Aim: a crystal among 14 crystals that contain copper with a shear modulus of 68.6 GPa, within 1.0 GPa. Method: EAM in LAMMPS, one candidate at a time.

For each candidate the mean nearest-neighbour distance is available from earlier calculations and is listed here.

```
candidate   structure  mean nearest-neighbour distance (Å)
CoCuPt2         I-4m2                               2.6239
Cu3Au5         I4/mmm                               2.7449
CoCu3            Pmmm                               2.5233
Al5Cu            Pmmm                               2.7509
CoNi5CuPt  I2_12_12_1                               2.4890
CoNiCu2          Pmmm                               2.5137
Fe2Co3Cu3       P-4m2                               2.5276
CoNiCu2          Imm2                               2.5146
Fe2NiCu          P3m1                               2.5306
AlCuAu2         I-4m2                               2.8054
FeCu           P4/mmm                               2.5470
AlCu2Ag            Pm                               2.6863
Co2NiCu2          R3m                               2.5057
Cu3AgPt2         Amm2                               2.6225
```

In earlier results for crystals that contain copper, the ones with a larger mean nearest-neighbour distance have mostly shown a lower shear modulus. This guides which candidate I try next. For the first candidate, Cu3AgPt2, the result is 45.9 GPa. Too low. The next candidate has a smaller mean nearest-neighbour distance: CoNi5CuPt (2.4890 Å). The result is 73.2 GPa. Linear estimate from the last two results: the target at a mean nearest-neighbour distance near 2.5115 Å. The closest remaining candidate is CoNiCu2 (Pmmm), with 2.5137 Å, and it yields 68.2 GPa. This is the crystal sought. The search is complete.